The aim is to find the pressure at which the density of ZrTa3Nb4N8 (P3m1) equals 11.06 g/cm³ to within 0.02 g/cm³. Calculations were performed with PBE in VASP. Calculations are available only at 0, 3, 6, 9 and 12 GPa.

At 0 GPa, the first calculation yields 10.66 g/cm³. The result is too low. The side of the next step is fixed by the fact that pressure raises the density, and the run at 3 GPa gave 10.76 g/cm³. A straight line through the last two runs reaches the target at about 12.0 GPa. The nearest available setting is 12 GPa, which gives 11.05 g/cm³. The deviation from the target of 11.06 g/cm³ is within the tolerance, and the search ends after three runs.